# Finding the thickness of a film with (10-10) faces that gives FeSb (NiAs type) the right mean nearest-neighbour distance

Calculations with CHGNet 0.3.0 in the chgnet package are used to track down the thickness of a film with (10-10) faces at which the mean nearest-neighbour distance of FeSb (NiAs type) comes to 2.5668 Å, allowing a margin of 0.0010 Å. Because runs can only be performed at 3.4, 6.8, 10.3 and 13.7 Å, the question comes down to choosing among these settings.

At 13.7 Å, the opening run comes out at 2.5435 Å. The search began at the edge of the range, where the result turned out too low. That narrowed the options to settings on one side only, and the following run, with 10.3 Å, gives 2.5441 Å. Since the last step was on course but too small, the next run is placed further along, at 6.8 Å, and yields 2.5448 Å. The last step went the right way but not far enough, so the next run goes further, to 3.4 Å. It gives 2.5671 Å. This result is close enough to the target of 2.5668 Å, and the search stops.